Which biaxial strain in its plane brings the minimum direct gap of NbIBrO (single layer) to 0.936 eV, give or take 0.010 eV? Runs with PBEsol in VASP settle it. The available runs cover -0.75, 0, +0.75 and +1.5 % and nothing in between.

At +1.5 %, the first calculation yields 0.965 eV. The search began at one boundary of the settings, where the value proved too high. Moving to the only side left, it tries 0 % and finds 0.881 eV.

A straight line through the last two runs reaches the target at about +0.98 %. The nearest available setting is +0.75 %, which gives 0.910 eV. The search ends without a match. The target, 0.936 eV, falls between the results for +0.75 % and +1.5 %, two adjacent settings, yet both miss it by more than the tolerance. The nearest result is 0.910 eV, from +0.75 %. Drawing a straight line between the two results puts the target at roughly +1.10 %.